**Screening of crystals of space group R-3m that contain nitrogen by formation energy**

Which of 11 crystals of space group R-3m that contain nitrogen has a formation energy of −0.95 eV/atom, within 0.07 eV/atom? The formation energy is calculated for one candidate at a time, with PET-MAD-S 1.6 in UPET 0.3.1. Listed below, for each candidate, is the mean nearest-neighbour distance as obtained in earlier calculations.

```
candidate,mean nearest-neighbour distance (Å)
ZrCdN2,2.2877
Nb3Ru2N5,2.1449
Mo3N2,2.1437
Nb3N2,2.1909
HfTi2Nb2N5,2.1625
ZrHf4N5,2.2586
Si3Pb3N8,1.9218
Li4IN,2.1605
Ge5SnN8,1.9413
Al2In5N7,2.2326
Sc4In3N7,2.2633
```

In the earlier results for crystals of space group R-3m that contain nitrogen, the formation energy was mostly lower for crystals whose mean nearest-neighbour distance is larger. This trend guided the order in which candidates were examined.

The first candidate is Li4IN, and its formation energy comes out as −0.78 eV/atom. The last value lies above the target. Moving to a larger mean nearest-neighbour distance, Nb3N2 (2.1909 Å) is calculated, and −1.01 eV/atom is obtained. The target −0.95 eV/atom is thereby met, so this crystal was taken as the one looked for.